Finding the biaxial strain in the (100) plane that gives W4SeS7 (Cm) the wanted effective hole mass

We want the biaxial strain in the (100) plane that brings the effective hole mass of W4SeS7 (Cm) to 0.859 mₑ, allowing 0.008 mₑ either way. Calculations with optB88-vdW in CP2K 2026.2 settle this. We took structures that had already been relaxed with r2SCAN+D3(BJ). Calculations are only available at the following settings: -3, -2, -1 and 0 %.

The first run, at −2 %, gives 0.791 mₑ. Too low so far. Since one run gives no direction, we add a run at −3 % and get 0.854 mₑ. This is close enough to the target of 0.859 mₑ, and the search ends after two runs.